Matching a wanted electron affinity within films that contain aluminium

Which of these 11 films that contain aluminium comes to an electron affinity of 3.323 eV, within 0.050 eV? Each is calculated in turn with HSE06 using VASP 6.6.1. The structures used here had first been relaxed with PBE. Previous calculations supply the following values of band gap:

| candidate | crystal structure | film | band gap (eV) |
|---|---|---|---|
| GaAlAs2(11-20) | R3m | 6.1 Å | 0.92 |
| AlGaIn2Sb4(010) | Cm | 11.4 Å | 1.18 |
| Al3GaAs3P(11-20) | R3m | 10.0 Å | 1.52 |
| AlIn2AsP2(010) | Imm2 | 12.4 Å | 1.93 |
| AlIn4As5(010) | Cm | 8.6 Å | 1.61 |
| Al2SbAs(11-20) | R3m | 6.3 Å | 0.67 |
| Al4GaP5(100) | I-4m2 | 3.9 Å | 3.02 |
| AlIn4As2P3(11-20) | R3m | 4.2 Å | 2.47 |
| Al3SbAsP(010) | Imm2 | 8.2 Å | 1.41 |
| AlSb(110) | zinc blende | 11.0 Å | 1.19 |
| AlGa2Sb2As(010) | Imm2 | 8.6 Å | 1.40 |

The choice of candidate follows a pattern seen earlier for films that contain aluminium. Where the band gap is larger, the electron affinity is mostly smaller.

1. The calculation for AlGa2Sb2As(010), the first candidate, gives 3.694 eV.
2. Since the value exceeds the target, AlIn2AsP2(010) follows, with a larger band gap of 1.93 eV. It yields 3.676 eV.
3. To lower the result, we choose AlIn4As2P3(11-20), whose band gap of 2.47 eV is larger. The calculation gives 3.348 eV.

With a value this close to the target of 3.323 eV, this crystal is the answer, found after three runs.